## Band gap across crystals that contain tellurium: looking for a match

Goal: among 10 crystals that contain tellurium, one with a band gap of 2.483 eV, within 0.060 eV. I run PBEsol+D3(BJ) in GPAW 26.7.0 on the candidates one after the other. I used structures relaxed beforehand with PBEsol.

For each candidate I already have the mean atomic mass:

```json
[
  {"candidate": "Ca4TeSe3", "structure": "Cm", "mean atomic mass (u)": 65.6},
  {"candidate": "MgZn2Al3Sb3Te3", "structure": "Cm", "mean atomic mass (u)": 82.0},
  {"candidate": "MgAg2SiTe4", "structure": "Ama2", "mean atomic mass (u)": 97.3},
  {"candidate": "Hg5TeSe4", "structure": "Imm2", "mean atomic mass (u)": 144.6},
  {"candidate": "AlHgBiTe4", "structure": "I-4", "mean atomic mass (u)": 135.3},
  {"candidate": "BiSbTe2S", "structure": "R3m", "mean atomic mass (u)": 123.6},
  {"candidate": "MgAg2SiTe4", "structure": "I-42m", "mean atomic mass (u)": 97.3},
  {"candidate": "BiSbTe2Se2", "structure": "Cm", "mean atomic mass (u)": 124.0},
  {"candidate": "ZnTe", "structure": "rock salt", "mean atomic mass (u)": 96.5},
  {"candidate": "ZnAlSbTe", "structure": "R3m", "mean atomic mass (u)": 85.4}
]
```

From what I have seen before for crystals that contain tellurium, the band gap tends to fall as the mean atomic mass rises. I pick candidates on that basis.

1. First run: ZnAlSbTe, with a band gap of 1.085 eV.
2. To bring the value up I chose Ca4TeSe3, whose mean atomic mass of 65.6 u is lower. Its result is 2.499 eV.

That matches 2.483 eV within tolerance, so I have my crystal.